We calculate the mean nearest-neighbour distance of Ga5InAs3P3 (Cm) with PET-OMat-S in UPET at several values of the biaxial strain in the (001) plane until it equals 2.4310 Å within 0.0010 Å. Runs can be made at -2.25, -1.5, -0.75 and 0 % only.

Start at 0 %, which gives 2.4353 Å. Because stretching a crystal usually moves its atoms apart, a value that is too high calls for −1.5 %. Result: 2.4212 Å. Drawing a straight line through the last two results gives roughly −0.46 %. The closest setting, −0.75 %, yields 2.4283 Å. The target 2.4310 Å lies between the results for −0.75 % and 0 %, but neither is within the tolerance. Closest is −0.75 %, with 2.4283 Å. A straight line between the two reaches the target at about −0.46 %.